For NiSi2 (fluorite), the shear strain between [001] and [110] was sought at which the mean nearest-neighbour distance equalled 2.3158 Å to within 0.0010 Å. All runs used PBEsol in Quantum ESPRESSO 7.5. Runs were restricted to 0, +1.5, +3 and +4.5 %.

The first run, at 0 %, gave 2.3327 Å. Since the first run was already at the limit of the range and gave too high a value, the remaining settings all lay in one direction. +1.5 % was selected next. Result: 2.3246 Å. By linear estimate from the two latest runs, the target lay near +3.1 %. The next run used +3 % and gave 2.3162 Å. That value lay within the tolerance, and the search was closed.